For BN (zinc blende), find the share of B replaced by Al that gives a bulk modulus of 274.04 GPa, within 9.00 GPa. Method PBEsol, program VASP 6.6.1. Settings other than 0, 25, 50, 75 and 100 % cannot be run.

Beginning at 0 %: 387.06 GPa. Too high at the first run, which used the outermost setting. The next run therefore uses 25 % and gives 317.29 GPa.

The last two points, joined by a straight line, give about 40 %. Closest available is 50 %, giving 268.63 GPa. That meets the target of 274.04 GPa within tolerance after three runs. Search complete.